### Finding the thickness of a film with (100) faces that gives TiSi (Cmmm) the wanted work function

The question here is at which thickness of a film with (100) faces the work function of TiSi (Cmmm) reaches 3.98 eV, within 0.01 eV. I answer it with calculations using PBEsol in VASP. The calculations can be set up at 5.4, 9.1, 12.7 and 16.3 Å, and at no other settings.

I start at 9.1 Å, which gives 3.95 eV.

That is lower than wanted. A second run at 5.4 Å, to find the direction, gives 3.98 eV.

With this result inside the tolerance, the search is complete after two runs.